The question is at which strain along [001] under uniaxial stress the mean nearest-neighbour distance of AlGaIn2Sb4 (P-4m2) reaches 2.7156 Å, within 0.0005 Å. I answered it with PBEsol calculations in ABINIT 10.8.3. We can run the calculations at 0, +1, +2 and +3 % and at no other setting.

A first calculation at 0 % returns 2.7089 Å.

So far the value is too low. The next setting follows from the fact that stretching a crystal usually moves its atoms apart, which points to +1 %. Its result is 2.7125 Å.

A straight line through the last two runs reaches the target at about +1.9 %. The nearest available setting is +2 %, which gives 2.7158 Å.

With this result inside the tolerance, the search is complete after three runs.

The runs from the description above, listed in the order they were done:

```
strain (%)  mean nearest-neighbour distance (Å)
0                                        2.7089
1                                        2.7125
2                                        2.7158
```